For TiSi2 (Fddd), we look for the biaxial strain in the plane normal to [001] that gives a shortest interatomic distance of 2.533 Å, accepting a deviation of 0.001 Å. The runs are done with the unnamed plane-wave code at the r2SCAN level. Each run must use one of the settings -2.91, -0.52, 0, +2.23, +3.24 and +4.91 %. Other settings are not available.

We start at 0 % and obtain 2.520 Å.

Known from physics: stretching a crystal usually moves its atoms apart. With the current value too low, the search moves to +2.23 % and obtains 2.528 Å.

Drawing a straight line through the last two results, we expect the target near +3.62 %. The closest setting we can use is +3.24 %. It gives 2.533 Å.

With this, the target of 2.533 Å is met within the tolerance, and the search stops.